The aim is to find which of 10 crystals that contain oxygen has a shear modulus of 118.4 GPa, to within 3.0 GPa. The shear modulus is calculated with PBEsol in Quantum ESPRESSO 7.5, one candidate at a time.

Previous calculations give the formation energy for each of the candidates. These values are set out in the table that follows.

| candidate | structure | formation energy (eV/atom) |
|---|---|---|
| BaSrZr2O6 | Pmm2 | -3.352 |
| Sr2TiO4 | I4/mmm | -3.176 |
| CuScO2 | R-3m | -2.429 |
| LiTaO3 | Cmcm | -2.604 |
| Rb3VO8 | I-42m | -1.369 |
| Mg3ZnO4 | Cmmm | -2.434 |
| HfO2 | Pca2_1 | -3.612 |
| LiIO3 | P6_3 | -1.084 |
| Ba2LaNbO6 | C2/m | -3.107 |
| YCuO2 | P6_3/mmc | -2.428 |

For crystals that contain oxygen, previous results indicate that the formation energy and the shear modulus tend to move in opposite directions, a higher formation energy mostly accompanying a lower shear modulus. The next candidate is chosen with this in mind.

The first calculation, for Mg3ZnO4, yields 105.7 GPa. The value is too low. A crystal with a lower formation energy is taken next, LiTaO3 (-2.604 eV/atom), and gives 19.0 GPa. The value for LiTaO3 departs from the target, contrary to expectation from its formation energy. Other factors play a part, and the search proceeds. Since the result falls short of the target, HfO2 is chosen next for its lower formation energy of -3.612 eV/atom. Its value is 119.1 GPa. This crystal matches the target within the tolerance and is the one sought.